Finding the pressure that gives AlAs (zinc blende) the wanted elastic constant C11

Question: at which pressure does AlAs (zinc blende) reach an elastic constant C11 of 129.89 GPa, to within 1.00 GPa? The answer comes from PBEsol calculations run in Quantum ESPRESSO. The available runs cover 0, 2, 4 and 6 GPa, and nothing in between or beyond.

The search begins at 4 GPa, with a result of 123.41 GPa.
The target is higher than that, but one point isn't enough to know which way to go. A run at 6 GPa gives 130.53 GPa.
That counts as a match for the target, and the search ends here after two runs.
By interpolation between runs, the setting for exactly 129.89 GPa is about 5.82 GPa.